## Matching a wanted formation energy within a set of crystals of four elements

Among 14 crystals of four elements, one with a formation energy of -3.2856 eV/atom, within 0.1000 eV/atom, is sought. Calculations with r2SCAN in VASP 6.6.1 are run one candidate at a time. For each candidate, earlier calculations provide the mean nearest-neighbour distance. These values are given in the table.

| candidate | mean nearest-neighbour distance (Å) |
|---|---|
| TaW2MoSi8 (P2/m) | 2.616 |
| Mg2Cd2Te3Se (Fmm2) | 2.690 |
| Zr2HfSiO8 (Pmmm) | 1.968 |
| Ge2Sn2Te3Se (Cm) | 2.828 |
| Cs2AlAuI6 (P4/mmm) | 3.057 |
| Ti2VW3N6 (Imm2) | 2.127 |
| CaTi2PbO6 (P4mm) | 2.000 |
| TaVCN (R-3m) | 2.115 |
| Y2ScGaN4 (Cm) | 2.180 |
| Al2InAsP2 (I-4m2) | 2.425 |
| Na2TaZnO4 (P-6m2) | 2.022 |
| La2GaBiBr3 (P4/mmm) | 2.992 |
| Ba2Ti3PbO9 (P-3m1) | 2.152 |
| RbScHf2O6 (P4/mmm) | 2.117 |

Among crystals of four elements, a larger mean nearest-neighbour distance mostly goes with a higher formation energy. This follows from earlier results and guides the search.

The first candidate is Y2ScGaN4. Its formation energy comes out at -1.5072 eV/atom. The result is above the target. The next choice is Zr2HfSiO8, with a smaller mean nearest-neighbour distance of 1.968 Å. It gives -3.3796 eV/atom. The value fits the target within the tolerance. The search ends after two runs.